## Search over biaxial strain in its plane for a target band gap in WMo2S6 (single layer)

At which biaxial strain in its plane does WMo2S6 (single layer) attain a band gap of 1.317 eV, within 0.020 eV? The question was addressed by a series of PBEsol calculations in GPAW 26.7.0. Calculations are available only at 0, +0.8, +1.6 and +2.4 %.

Starting at 0 % gave 1.811 eV.

A value that was too high was obtained with the first run, which used an extreme setting. Settings on one side only are left to be tried. +1.6 % was run next and yielded 1.514 eV.

A linear estimate from the last two results places the target near +2.66 %. The closest available setting is +2.4 %, which gave 1.327 eV.

This lies within the tolerance, and the search was completed.